Searching among crystals of space group R-3 for a crystal with a given band gap

I want to find, among 12 crystals of space group R-3, one with a band gap of 1.06 eV within 0.10 eV. Each candidate is calculated separately with rev-vdW-DF2 in Quantum ESPRESSO.

The mean atomic mass of each candidate is already known and listed below.

| candidate | mean atomic mass (u) |
|---|---|
| PbPTe3 | 124 |
| SnAsSe3 | 86 |
| GeSbTe3 | 115 |
| Ge2O3 | 39 |
| Sn2S3O12 | 31 |
| TiW2Se6 | 99 |
| Sn2O3 | 57 |
| Se | 79 |
| Si3SnO6 | 30 |
| MoSn2Te6 | 122 |
| CoPSe3 | 65 |
| SiSbTe3 | 107 |

I choose using a trend from earlier results for crystals of space group R-3: where the mean atomic mass is higher, the band gap is mostly smaller.

For SiSbTe3, my first candidate, I obtain 0.37 eV. Since that falls short, I pick SnAsSe3, with the lower mean atomic mass of 86 u. Its result is 0.22 eV. The result for SnAsSe3 moved away from the target, against the rule of thumb. So the mean atomic mass is not all that counts, and I continue the search. To bring the value up I need a lower mean atomic mass, so I calculate Sn2O3 (57 u) and find 2.45 eV. Linear estimate: a mean atomic mass of about 75 u. Among the remaining crystals Se is closest, with 79 u, and I find 0.97 eV. This is the crystal I was looking for, found after four runs.